For Al8Cu4AgIr3 (Cm), we look for the biaxial strain in the (100) plane giving a mean nearest-neighbour distance of 2.5111 Å, accepting results within 0.0005 Å. The calculations use PBE in the unnamed plane-wave code. Only the settings -1, -0.5, 0, +0.5 and +1 % are available for runs in this workflow.

Starting at 0 % gives a value of 2.5054 Å. Because stretching a crystal usually moves its atoms apart and the current value is too low, the workflow selects +0.5 % as the next setting. It returns 2.5084 Å. A straight line through the last two runs reaches the target at about +0.95 %. The nearest available setting is +1 %, which gives 2.5111 Å. With this value inside the tolerance, the workflow finishes.